Looking for the strain along [001] under uniaxial stress that gives AlSb (zinc blende) a mean nearest-neighbour distance of 2.6685 Å (within 0.0008 Å). Using PBEsol in VASP. The available settings are -3, -1.5, 0, +1.5 and +3 %. Nothing in between can be run.

Run 1, at 0 %, gives 2.6710 Å.

The result is too high. From physics, stretching a crystal usually moves its atoms apart. So the search goes to -3 %. It gives 2.6634 Å.

By a straight line through the last two points, the target lies at about -1.0 %. The run at -1.5 %, the closest setting available, gives 2.6669 Å.

The search ends here. The results for -1.5 % and 0 % bracket 2.6685 Å, but both miss the tolerance. -1.5 % comes closest with 2.6669 Å. A line through the two results hits 2.6685 Å near -0.9 %.

All runs so far, in the order they were made:

```
strain (%)  mean nearest-neighbour distance (Å)
0                                        2.6710
-3                                       2.6634
-1.5                                     2.6669
```